The exercise asked which of 13 crystals of the WC type had a maximum zone-centre phonon frequency without LO shift of 253.21 cm⁻¹, within 10.00 cm⁻¹. The maximum zone-centre phonon frequency without LO shift was calculated with LDA in SIESTA, one candidate at a time. Each candidate's volume per atom had been calculated earlier. The values were as follows.

```
candidate,volume per atom (Å³)
LiRh,12.610
AgMo,15.551
TaC,11.089
MoP,14.002
TiC,10.323
TiAl,15.775
TaP,15.176
ZrHf,21.214
ZrS,17.038
MoSb,19.275
MoC,10.067
AgPt,15.312
NbC,11.229
```

Among crystals of the WC type, earlier results showed that the maximum zone-centre phonon frequency without LO shift was mostly lower where the volume per atom was larger. The search followed this trend. We began with TaC and obtained 544.78 cm⁻¹. The last value exceeded the target, so ZrS, with its larger volume per atom of 17.038 Å³, was calculated next, giving 336.61 cm⁻¹. Drawing a straight line through the last two results, we estimated that the target lay at a volume per atom of about 19.421 Å³. The closest remaining candidate was MoSb (19.275 Å³), which gave 259.40 cm⁻¹. The value was close enough to 253.21 cm⁻¹, and the search stopped with this crystal.